## Tuning the strain normal to the plane of Au5Sn (R32) by biaxial strain in the (0001) plane

I ask at which biaxial strain in the (0001) plane the strain normal to the plane of Au5Sn (R32) reaches −1.52 %, within 0.40 %, and answer it with PBEsol calculations in the unnamed code. Only the settings -3, -1.5, +1.5 and +3 % are open to calculation.

The first run, at +3 %, gives −3.51 %.
Because a crystal that is stretched in a plane usually gets thinner across it, a value that is too low tells me which side to search. I choose −1.5 % and obtain 1.64 %.
A straight line through the last two runs reaches the target at about +1.3 %. The nearest setting available is +1.5 %, which gives −1.71 %.
This result lies close enough to −1.52 %, and the search ends after three runs.